Goal: find the biaxial strain in the (10-10) plane that brings the density of TeO3 (R-3c) to 6.16 g/cm³, give or take 0.01 g/cm³. Method: PBEsol, code: the unnamed code. The setup allows runs at -1.6, -0.8, 0, +0.8 and +1.6 % and at nothing in between.

Our first setting is 0 %. It gives 6.24 g/cm³. The current result is too high. It helps to recall that stretching a crystal usually lowers its density. Following that, we moved to +1.6 %, with a result of 6.10 g/cm³.

The linear estimate from the two latest results is about +0.91 %. At +0.8 %, the nearest available setting, the result is 6.17 g/cm³. This is within the tolerance, and the search is complete after three runs.